Matching a wanted density of states near the Fermi level among films that contain nickel

We have 10 films that contain nickel and want one with a density of states near the Fermi level of 0.53 states/eV per atom, give or take 0.01 states/eV per atom. Each candidate gets its own PBE calculation in CP2K 2026.2. Earlier work has calculated the mean nearest-neighbour distance for all candidates. The table lists them.

| candidate | crystal structure | film | mean nearest-neighbour distance (Å) |
|---|---|---|---|
| NiPtW(010) | Imm2 | 3.8 Å | 2.557 |
| CoNi2PtSi2Ge2(001) | – | 9 Å, Pt at the surface | 2.370 |
| Ni3Pd5Ir2Ge10(100) | – | 9 Å, Ir at the surface | 2.460 |
| NiPtSi(110) | I-4m2 | 3.9 Å | 2.378 |
| NiSiGe(110) | half-Heusler | 7.8 Å | 2.391 |
| Al3Ni2Cu(010) | Cmmm | 6.1 Å | 2.491 |
| Ni2SiGe(001) | – | 12 Å, Ge at the surface | 2.314 |
| NiPdSiGe(010) | Pmc2_1 | 11.9 Å | 2.384 |
| NiTe(10-10) | – | 10 Å, Te at the surface | 2.589 |
| NiPd2IrGe2(010) | P2_1/m | 7.5 Å | 2.450 |

Among films that contain nickel, a larger mean nearest-neighbour distance mostly goes with a higher density of states near the Fermi level, according to earlier results. The search uses this to pick its next candidate.

1. The search starts with NiSiGe(110). Its density of states near the Fermi level is 0.28 states/eV per atom.
2. To raise the value, we try Ni3Pd5Ir2Ge10(100), with a mean nearest-neighbour distance of 2.460 Å, which is larger. It returns 0.53 states/eV per atom.

This is the crystal the search is after, found after two runs.